Tuning the work function of ReWS4 (single layer) through the strain along a shortest lattice vector under uniaxial stress

The task is to find the strain along a shortest lattice vector under uniaxial stress at which ReWS4 (single layer) has a work function of 4.39 eV. A deviation of 0.01 eV is allowed. Each run uses PBEsol in VASP 6.6.1. The runs are limited to -1, 0, +1 and +2 %.

A first run at 0 % gives 4.35 eV.

The result is below the target. We do not yet know the direction. A second run at -1 % gives 4.39 eV.

This result matches 4.39 eV within the tolerance. So the search is complete.